Target: a volume per atom of 14.79 Å³ for YNi2Si2 (I4/mmm), within 0.02 Å³, set by biaxial strain in the (001) plane. Runs use PBEsol in VASP. Calculations are available only at 0, +0.75, +1.5 and +2.25 %.

First run: 0 %, with 14.56 Å³. Because stretching a crystal usually gives it more volume, a value that is too low calls for a move to +1.5 %. That setting gives 14.80 Å³. This meets the target within the tolerance, and no further runs are needed. Between the runs, interpolation gives 14.79 Å³ at about +1.437 %.